Which of 11 films that contain selenium has an ionisation energy of 5.42 eV, within 0.05 eV? Runs with PBE in SIESTA test one candidate at a time. These calculations start from structures relaxed with another method, PBEsol. The candidates and their band gap, as known from earlier calculations, are as follows.

```
candidate           crystal structure                     film  band gap (eV)
Zn5TeSe2S2(11-20)                 R3m                    7.9 Å            2.4
Cd5Te4Se(010)                     R3m                    4.5 Å            2.3
Ag8SeO3(111)                        –  11 Å, Se at the surface            0.7
CdCu2GeSe4(100)                 I-42m                   14.3 Å            0.6
Ge4Te2SeS(010)                     Cm                    8.0 Å            0.7
Be3HgSe2S2(11-20)                 R3m                    3.6 Å            3.0
PdPtSe4(010)                   P2_1/c                   11.8 Å            0.1
Pb2SeS(11-20)                    R-3m                    4.2 Å            1.7
LiGaSeS(100)                   Pmn2_1                    3.9 Å            2.5
Ca4Sb2Se(11-20)                 P-6m2                    7.4 Å            0.8
Cd2Pb3Te4Se(11-20)               R-3m                    8.8 Å            0.8
```

The choice uses a trend seen before in films that contain selenium. Crystals of this kind with a larger band gap mostly have a higher ionisation energy.

The search starts with Be3HgSe2S2(11-20). Result: 6.28 eV. The result is too high. Next is a crystal with a smaller band gap: Cd5Te4Se(010), with 2.3 eV. It gives 5.31 eV. A straight line through the last two results puts the target at a band gap of about 2.4 eV. Of the candidates left, Zn5TeSe2S2(11-20) comes nearest with 2.4 eV, and it gives 5.45 eV. It matches 5.42 eV within the tolerance. The search ends with this crystal.